### Finding the pressure that sets the lattice parameter c of V2S5 (Cmmm)

Which pressure brings the lattice parameter c of V2S5 (Cmmm) to 4.5094 Å? We accept results within 0.0020 Å. Each run is done with VASP 6.6.1 at the PBE level. Runs can be done at 0, 0.5, 1 and 1.5 GPa and nowhere else. Any answer has to come from one of these settings.

We start at 0 GPa. The result is 4.5128 Å. The search stands at a value that is too high. It is known that pressure usually shortens the lattice parameters. Following that, the next setting is 1 GPa. It gives 4.4972 Å.

The runs at 0 GPa and 1 GPa lie on either side of the target. A run at 0.5 GPa, between them, gives 4.5050 Å. None of the available settings hits the target of 4.5094 Å. It sits between the results for the adjacent settings 0 GPa and 0.5 GPa. Both are outside the tolerance. Of the two, 0 GPa is closer, with 4.5128 Å. Linear interpolation reaches the target at about 0.22 GPa.

This table gathers all runs described so far. Each row is one run, in order.

| pressure (GPa) | c (Å) |
|---|---|
| 0 | 4.5128 |
| 1 | 4.4972 |
| 0.5 | 4.5050 |